A search over biaxial strain in the (0001) plane for a target Fermi velocity of PtTe (R-3m)

At which biaxial strain in the (0001) plane does PtTe (R-3m) have a Fermi velocity of 8.05 ×10⁵ m/s, within 0.01 ×10⁵ m/s? We answer this question with PBEsol calculations in SIESTA. We first relax all structures with PBE+D3(BJ) and then carry out the calculations on them. For this question, the available settings are -2, -1, 0, +1 and +2 %, and we cannot compute any values in between.

We begin with a run at 0 %, which gives 8.02 ×10⁵ m/s. The value lies below the target. Since a single run does not tell us the direction, we try -2 % next and obtain 8.10 ×10⁵ m/s. The last two runs suggest, by a straight line, that the target lies at about -0.8 %. We therefore run at -1 %, the closest available choice, and get 8.05 ×10⁵ m/s. This meets the target of 8.05 ×10⁵ m/s within the tolerance, and the search finishes after three runs.